Using UPET 0.3.1 with PET-MAD-S 1.6, we search for the biaxial strain in the (010) plane giving Zr3Ti4NbSi8 (Pmm2) a density of 4.960 g/cm³, within 0.007 g/cm³. The available settings are 0, +0.8, +1.6 and +2.4 %, and runs are limited to these.

At +1.6 %, the first result is 4.917 g/cm³. It is known that stretching a crystal usually lowers its density. As the current value is too low, the search moves to +0.8 % and obtains 4.961 g/cm³. The target of 4.960 g/cm³ is thus met within the tolerance after two runs.